Finding the biaxial strain in the (001) plane at which Ca3SiSe (Imma) reaches a target band gap

To find the biaxial strain in the (001) plane that brings the band gap of Ca3SiSe (Imma) to 0.30 eV (tolerance 0.01 eV), we ran a series of PBEsol calculations in the unnamed code. Only the settings -3, -2, -1 and 0 % are accessible in the present set of runs.

We started at 0 %, which gives 0.42 eV. −2 % was tried next, because the first run, made at the end of the range of settings, gave a value that was too high and left candidates on one side only. It gave 0.30 eV. This lies within the tolerance, and the search for 0.30 eV ended after two runs.